The biaxial strain in the (0001) plane is adjusted until the volume per atom of ZnCd3Se4 (P3m1) lies within 0.04 Å³ of 27.15 Å³. Each run uses PBE as implemented in SIESTA. Runs could be carried out at -2.25, -1.5, -0.75 and 0 % and at no other setting.

The initial setting is 0 %. It gives 27.89 Å³. The value obtained so far was too high. It is known that stretching a crystal usually gives it more volume. The next run therefore used -0.75 %, on the side this points to. It gave 27.65 Å³.

A linear estimate from the last two results points to about -2.31 %. The run at -2.25 %, the closest available setting, gives 27.17 Å³. This value is within the tolerance. The search ends after three runs.